Calculations with PBEsol in VASP 6.6.1 are used to find at which biaxial strain in the (001) plane the density of Si5GeN8 (I-4) equals 3.851 g/cm³, within 0.007 g/cm³. Calculations are available only at 0, +1, +2 and +3 %.

Starting at 0 %, the result is 3.903 g/cm³. So far the value is too high. It is known that stretching a crystal usually lowers its density, and this points to +2 % as the next setting. The calculation there gives 3.836 g/cm³. The target lies between the results at 0 % and +2 %, so the next run is at +1 %, between the two. It gives 3.869 g/cm³. The settings +1 % and +2 % are neighbours, and the target of 3.851 g/cm³ lies between their results, yet neither result falls within the tolerance. The closer of the two is +2 %, with 3.836 g/cm³. A straight line between the two results would reach the target at about +1.5 %.

The table below lists all of these runs in the order in which they were made.

```
strain (%)  density (g/cm³)
0                     3.903
2                     3.836
1                     3.869
```